Which of 13 crystals that contain phosphorus has a minimum direct gap of 3.38 eV, within 0.10 eV? The minimum direct gap is calculated for one candidate at a time with HSE06@PBE in GPAW 26.7.0. The structures used here come from an earlier relaxation with PBEsol.

The following table gives the known mean atomic mass of each candidate.

```
candidate	mean atomic mass (u)
Al7Ga2As6P3 (Cm)	48.38
Ga5InAs3P3 (Pm)	65.09
Li3AgPCl (R3m)	32.52
Al2Ga2As3P (P-4m2)	56.14
Cd2PI (R3m)	95.67
Al2Ga2Sb3P (Amm2)	73.71
LuPO4 (P6_422)	44.99
Al2BP3 (P3m1)	26.28
Ga4AsP3 (P-4m2)	55.84
Na2PS3 (C2/m)	28.86
Al4Sb3P (Pmm2)	63.02
MgCdGe2P4 (I-4)	50.73
Rb2Zr2Au2PN3 (Fmm2)	82.03
```

Among crystals that contain phosphorus, a higher mean atomic mass has in earlier results mostly gone together with a smaller minimum direct gap. The search draws on this tendency.

The search starts with Ga5InAs3P3. The result is 1.63 eV.

The next candidate, Al7Ga2As6P3, has a lower mean atomic mass of 48.38 u, since the last result was too low. It gives 2.51 eV.

Through the two latest results we draw a straight line, which meets the target near a mean atomic mass of 31.86 u. We take Li3AgPCl, with 32.52 u, and obtain 3.04 eV.

Since the value is too low, the next candidate should have a lower mean atomic mass. For Na2PS3 (28.86 u), the result is 4.18 eV.

The search ends without a match. On the results so far and the rule that guided the search, the wanted crystal should have a mean atomic mass between 28.86 u and 32.52 u. None of the untried candidates lies in that range. The closest result was that of Li3AgPCl, at 3.04 eV.